For GaN (wurtzite), the shear strain between [11-20] and [0001] that gives a band gap of 2.230 eV, within 0.006 eV, is sought here with r2SCAN in VASP. The accessible settings are limited to 0, +1.5, +3 and +4.5 %, and no intermediate values can be run.

At 0 %, the first run gives 2.304 eV. With the first run at the end of the available range and its result too high, all remaining candidates lie on one side. +1.5 % is tried next and gives 2.275 eV. A straight line through the last two runs reaches the target at about +3.8 %. The nearest available setting is +4.5 %, which gives 2.180 eV. Using a straight line through the last two runs, the estimate is about +2.9 %. The nearest setting, +3 %, yields 2.230 eV. The search is complete, since this value is within the tolerance.